### AlGa2N3 (P3m1): dependence of the band gap on pressure

The aim is to find the pressure at which the band gap of AlGa2N3 (P3m1) equals 4.115 eV to within 0.030 eV. Calculations were performed with GLLB-SC in GPAW 26.7.0. All crystal structures were relaxed beforehand with PBE. Calculations are available only at 0, 3, 6 and 12 GPa.

The first run, at 0 GPa, gives 3.585 eV. An end setting was used first and its value is too low. Only one side is left to search, and 3 GPa comes next, with 3.727 eV. From a straight line through the previous two runs, the target is expected at about 11.2 GPa. The next run was therefore made at 12 GPa and gives 4.102 eV. With this result inside the tolerance, the search is complete. It required three runs.